We looked among 10 crystals that contain sulfur for one whose formation energy came to -0.57 eV/atom, within 0.03 eV/atom, calculating one candidate after another with PBEsol in GPAW.

Before the search, the mean atomic mass was on hand for all candidates:

```
candidate          mean atomic mass (u)
CsTlP2S6 (Imm2)                   59.16
Te8S (C2)                        116.98
Zn2CdSeS2 (I-4m2)                 64.38
In2CuAgS4 (Ama2)                  66.16
MgGeSeS (R3m)                     51.99
Zn2BeSeS2 (Imm2)                  47.14
Zn3HgSe2S2 (P3m1)                 77.35
Rb4GeS4 (P-43m)                   60.30
Ge5Sn2S7 (C2/m)                   58.93
BaAlS2F (P4/mmm)                  49.49
```

Earlier results for crystals that contain sulfur showed that those with a higher mean atomic mass mostly had a higher formation energy, and this guided the choice.

1. The search began with Te8S, which gave 0.01 eV/atom.
2. Too high, and the search moved to a lower mean atomic mass, choosing Zn3HgSe2S2 (77.35 u), which gave -0.58 eV/atom.

The match was close enough to -0.57 eV/atom, and the search among the crystals ended with this one.